# Finding the biaxial strain in the (0001) plane at which V2C (CdI2 type) reaches a set minimum optical phonon frequency

The task is to find the biaxial strain in the (0001) plane at which V2C (CdI2 type) has a minimum optical phonon frequency of 214 cm⁻¹, within 1 cm⁻¹. The runs use PBEsol in the unnamed plane-wave code. The setting must be one of 0, +0.75, +1.5 and +2.25 %, as no other runs are possible.

To begin, 0 % is tried, giving 226 cm⁻¹. Result of the first run: too high, at an extreme setting. That leaves the settings on one side only. Next: +0.75 %, which gives 223 cm⁻¹. Right direction, too short a step: +1.5 % is tried next and gives 219 cm⁻¹. By a linear estimate from the last two runs, the target lies near +2.44 %. The closest setting available, +2.25 %, gives 214 cm⁻¹. That result is close enough to the target of 214 cm⁻¹, and the search stops after four runs.